Among 9 crystals that contain zinc, we search for a product of resistivity and mean free path of 15.6 ×10⁻¹⁶ Ω m², with a tolerance of 3.0 ×10⁻¹⁶ Ω m². The product of resistivity and mean free path is calculated for one candidate after another, with PBEsol in the unnamed code.

We already have the volume per atom for each candidate from earlier calculations. Here they are.

```
candidate,volume per atom (Å³)
LaZn5 (P6/mmm),17.395
ZnNi (P4/mmm),11.464
Ti2Zn (P6_3/mmc),15.536
Sc2ZnGa (P4/mmm),17.998
ZnGa2 (fluorite),17.794
NaZnSb (P4/nmm),23.817
LiZnSb (P4/nmm),20.096
ZnPt3 (Cu3Au type),14.550
BaZnSi (P6_3/mmc),25.849
```

The choice was guided by earlier results for crystals that contain zinc. In that group, those with a larger volume per atom mostly have a larger product of resistivity and mean free path. First we calculate ZnNi. It gives 9.6 ×10⁻¹⁶ Ω m². This is too low. So we pick a crystal with a larger volume per atom: ZnPt3, with 14.550 Å³. It gives 6.8 ×10⁻¹⁶ Ω m². ZnPt3 did not behave as expected. Its result is further from the target. This shows that volume per atom is not the only factor. We keep searching. Since the result is too low, we look for a larger volume per atom. Ti2Zn has 15.536 Å³. Its result is 8.8 ×10⁻¹⁶ Ω m². A straight line through the last two results puts the target at a volume per atom of about 18.888 Å³. Of the crystals left, Sc2ZnGa comes closest, at 17.998 Å³. It gives 14.4 ×10⁻¹⁶ Ω m². It meets the target within the tolerance. The search needed four runs to find this crystal.